Crystals that contain potassium: looking for a chosen minimum direct gap

Using r2SCAN in GPAW 26.7.0, we go through 11 crystals that contain potassium one by one, looking for a minimum direct gap of 2.4 eV within 0.1 eV.

From earlier calculations, the volume per atom is already known for every candidate:

```
candidate,structure,volume per atom (Å³)
KScTeS,Pmm2,36.82
K3BrO,Pm-3m,27.93
KAg2PS4,I-42m,22.66
KCdCClO3,P-6m2,16.30
K2TaNbO6,P4/mmm,12.69
CsKPbH6O6,R3,12.13
K2AuSbCl6,Fm-3m,29.66
KLaMgH6,P3m1,11.71
CsKGeH6O6,R3,11.24
KCdF3,cubic perovskite,16.88
K5CuSe3,P-62m,35.36
```

For crystals that contain potassium, earlier calculations suggest that the volume per atom and the minimum direct gap tend to move in opposite directions: a larger volume per atom mostly means a smaller minimum direct gap. That guides which candidate to try.

1. The search begins with KCdCClO3. Its minimum direct gap is 2.2 eV.
2. Below the target. K2TaNbO6 has a smaller volume per atom, 12.69 Å³, and gives 2.4 eV.

That matches the target of 2.4 eV, and the search ends after two runs.